The search varies the biaxial strain in the (001) plane until the maximum zone-centre phonon frequency without LO shift of GaInN2 (P-4m2) matches 623.90 cm⁻¹ within 2.00 cm⁻¹, using PBE in VASP. Only the settings -3, -2, -1 and 0 % are available for this search.

At 0 %, the first calculation gives 588.66 cm⁻¹. The opening run takes the outermost setting and falls short of the target. No setting lies further out, so the next candidate is -2 %. It gives 611.45 cm⁻¹. A straight line through the two latest results meets the target near -3.1 %. The closest available setting is -3 %, which gives 622.96 cm⁻¹. This meets the target of 623.90 cm⁻¹ within the tolerance, so no further run follows.